### Selection by band gap among crystals that contain tin

Which of 9 crystals that contain tin has a band gap of 1.282 eV, within 0.070 eV? To answer this, the band gap is computed for each candidate in turn, with PBEsol in CP2K. Structural relaxation preceded these calculations and was performed with r2SCAN.

Known values of the mean atomic mass for all candidates are given in the table.

```
candidate    structure  mean atomic mass (u)
Ag3Sn             Pmmn                   111
CdSnAsP     I2_12_12_1                    84
AuSn2Sb2          C222                   136
Si7SnC8             Cm                    26
Si2Ge3Sn            Cc                    65
Y4Pt4Ge3Sn       P-43m                   123
Si2SnN4           Imma                    33
ZrHfSn2O8           Pm                    53
KLaSn2O6        P4/mmm                    51
```

Earlier results for crystals that contain tin show that a higher mean atomic mass mostly goes with a smaller band gap. This tendency guided the choice of candidates.

For the first candidate, CdSnAsP, the band gap comes out as 0.000 eV. The result lies below the target, so Si2SnN4, whose mean atomic mass is lower at 33 u, is calculated next. It yields 1.782 eV. A linear estimate from the last two results places the target near a mean atomic mass of 47 u. The closest remaining candidate is KLaSn2O6 (51 u), which gives 1.259 eV. As the result lies within the tolerance, the search ended with this crystal.